Using HSE06@PBE in GPAW, we look for the biaxial strain in the (0001) plane at which AlGaO3 (R3) has a minimum direct gap of 5.196 eV, give or take 0.030 eV. We took structures that had already been relaxed with PBE. The settings we can compute are limited to 0, +0.75, +1.5 and +2.25 %.

At 0 %, the first run gives 5.393 eV. A first run at the outermost setting gave a value that was too high. The only way to go from there is toward the other end, so we tried +1.5 % next and got 4.984 eV. The linear estimate from the last two runs is about +0.72 %. The nearest setting we can use is +0.75 %, and it gives 5.189 eV. That falls within the tolerance, which finishes the search after three runs.